Which biaxial strain in the (010) plane brings the density of Si (C2/m) to 2.10 g/cm³, within 0.01 g/cm³? Calculations with r2SCAN, done in the unnamed plane-wave code, settle this. Runs are possible only at 0, +1.2, +2.4 and +3.6 %.

At 0 %, the first run gives 2.23 g/cm³. Result so far: too high. From physics, stretching a crystal usually lowers its density. The search therefore continues with +1.2 %, which gives 2.18 g/cm³. A straight line through the last two runs reaches the target at about +3.1 %. The nearest available setting is +3.6 %. It gives 2.10 g/cm³. The target 2.10 g/cm³ is met within the tolerance. The search ends here.